At which share of Si replaced by Sn does the maximum zone-centre vibration frequency of SiC (zinc blende) reach 617 cm⁻¹, within 9 cm⁻¹? I answer this question with calculations using PBE in GPAW 26.7.0. Calculations are available only at the following settings: 0, 25, 50, 75 and 100 %.

The first run, at 50 %, gives 701 cm⁻¹. The result exceeds the target. To learn which way to proceed, I ran a second calculation at 100 %, with the result 614 cm⁻¹.

This lies within the tolerance of the target, so I end the search here, after two runs. An interpolation between the runs puts the setting for exactly 617 cm⁻¹ at roughly 98.3 %.